Matching a target density within crystals that contain nitrogen

From 8 crystals that contain nitrogen, find one with a density of 5.79 g/cm³, to within 0.10 g/cm³. Candidates are calculated singly with PBEsol in Quantum ESPRESSO 7.5.

Already available for every candidate is its mean atomic mass:

```
candidate,structure,mean atomic mass (u)
GaInSbN,Pmm2,80
ZrHfTi2N4,P2/m,53
Ta2W2CN3,Imm2,98
YScAl2N4,Pmmm,30
Ti4VCN4,Immm,31
Zr2Nb3C2N3,R3m,53
TiNb2N3,I4/mmm,46
ZrSi2N4,Pm,29
```

Since earlier results for crystals that contain nitrogen mostly pair a higher mean atomic mass with a higher density, this trend directs the search.

For Ta2W2CN3, the first candidate, the calculation gives 15.62 g/cm³. That is too high, so a crystal with a lower mean atomic mass comes next: Ti4VCN4, with a mean atomic mass of 31 u. It gives 5.60 g/cm³. Since the value is too low, the search moves to a higher mean atomic mass. The choice is TiNb2N3 (46 u), which gives 7.54 g/cm³. Result: no crystal found. From the results so far and the rule that guided the search, the wanted crystal should have a mean atomic mass between 31 u and 46 u, yet none of the untried candidates falls in that range. The closest result was that of Ti4VCN4, with 5.60 g/cm³.